For MgZrOs2C4 (P4mm), we look for the biaxial strain in the (110) plane that gives a strain normal to the plane of -1.11 % within 0.20 %, using PBE calculations in VASP. Runs are possible only at -2, -1, +1 and +2 %, and the search therefore stays within this set.

The first run, at -2 %, gives 2.31 %. So far the value is too high. We know that a crystal that is stretched in a plane usually gets thinner across it. The next run therefore uses -1 % and returns 1.21 %. The last two runs define a line that meets the target at roughly +1.1 %. We take the nearest setting, +1 %, and get -1.01 %. That meets the tolerance, so no further run is needed.